Task: tune the thickness of a hydrogen-capped film with (10-10) faces until SiGe3 (P6_3mc) has an ionisation energy of 4.91 eV, within 0.03 eV. All runs are HSE06@PBE in GPAW. Structures come from an earlier relaxation with LDA. The available settings are limited to 3.4, 6.8, 10.2 and 13.6 Å, and the answer must be sought among these.

The first run, at 13.6 Å, gives 4.68 eV.

Since the first run already used an extreme setting and its value was too low, the search can only move one way. 10.2 Å is next and gives 4.76 eV.

That moved toward the target but fell short, so a run further on at 3.4 Å gives 5.27 eV.

With the target between 3.4 Å and 10.2 Å, the next run is at 6.8 Å. It gives 4.91 eV.

That matches 4.91 eV within the tolerance. Search finished.

To keep track, the runs just described are listed here in the order they were made.

| thickness (Å) | ionisation energy (eV) |
|---|---|
| 13.6 | 4.68 |
| 10.2 | 4.76 |
| 3.4 | 5.27 |
| 6.8 | 4.91 |